Which of 12 crystals that contain iron has a net spin moment per atom of 0.86 μB, within 0.04 μB? The net spin moment per atom is calculated with WC in GPAW, one candidate at a time. Before these calculations, the structures were relaxed with a different method, r2SCAN.

The density of states near the Fermi level of each candidate is known from earlier calculations. The values are listed below.

```
candidate,structure,DOS within 0.2 eV of the Fermi level (states/eV per atom)
SrYFe2O5,P4/mmm,0.4
FeHO2,Cmcm,0.8
FeCu3Se2S2,Cmm2,0.4
La2AlFeO6,P4/mmm,0.3
Ba2NbFeO6,P4/mmm,0.3
MnFeCo2Ni4,Pmm2,1.0
NbFePb2O6,P4/mmm,0.3
Fe3Pd3Pt2,P-4m2,0.9
SrLuFe2O5,P4/mmm,0.4
Fe2O3,R-3c,1.3
CaFeSbF,P4/nmm,0.3
BiFeO3,R3c,0.7
```

Earlier work on crystals that contain iron shows a trend. A higher density of states near the Fermi level mostly comes with a larger net spin moment per atom. The next candidate is chosen with this in mind.

First comes Fe3Pd3Pt2. Its result is 1.35 μB. The result is too high. We turn to a lower density of states near the Fermi level and choose SrYFe2O5 (0.4 states/eV per atom). It yields 0.80 μB. The result is too low. We turn to a higher density of states near the Fermi level and choose BiFeO3 (0.7 states/eV per atom). It yields 0.89 μB. This crystal meets the target of 0.86 μB. No more candidates need testing.